We want the share of In replaced by Lu at which the mean nearest-neighbour distance of GaIn3O6 (R3) comes to 2.0776 Å, give or take 0.0009 Å, and we are finding it with MACE-MPA-0+D3(BJ) in MACE. Only 0, 33.3, 66.7 and 100 % are open to us as settings for the runs.

The first run, at 0 %, gives 2.0586 Å. A value that is too low from the very end of the range narrows things down to one side. Our next run therefore used 33.3 %, and it returned 2.0602 Å. Right direction, not far enough yet. Going on to 66.7 %, we get 2.0721 Å. The last step helped but did not reach the target, so we continued to 100 %. The result is 2.0776 Å. We are now within the tolerance of the target, so no further runs are needed. In total the search took four runs.